For Ge2SiN4 (P2_1/m), we are looking for the pressure that gives a band gap of 3.253 eV within 0.030 eV. Each run is a PBEsol calculation in VASP 6.6.1. Runs are only possible at 0, 4, 8 and 12 GPa.

At 0 GPa, the starting point, the result is 2.893 eV. A value that is too low from the very end of the range narrows things down to one side. Our next run therefore used 8 GPa, and it returned 3.270 eV. We are now within the tolerance of the target, so no further runs are needed. In total the search took two runs. Between the runs, the value would hit exactly 3.253 eV at roughly 7.64 GPa, going by interpolation.